**Finding the pressure at which Rb2MnTe2 (Ibam) reaches a target volume per atom**

At what pressure does Rb2MnTe2 (Ibam) reach a volume per atom of 34.9 Å³, within 0.4 Å³? Calculations with PBEsol in GPAW can answer that, as follows. The set of settings is fixed at 0, 2, 4 and 8 GPa, and runs outside that set are not possible.

The first calculation is at 0 GPa and yields 38.3 Å³. Here it helps to recall that pressure lowers the volume per atom. The value is currently too high, so the next run uses 4 GPa and gives 32.9 Å³.

Drawing a straight line through the last two points puts the target near 2.5 GPa. I used 2 GPa, the closest available setting, and got 35.1 Å³. That is within tolerance of the target, so the search stops here.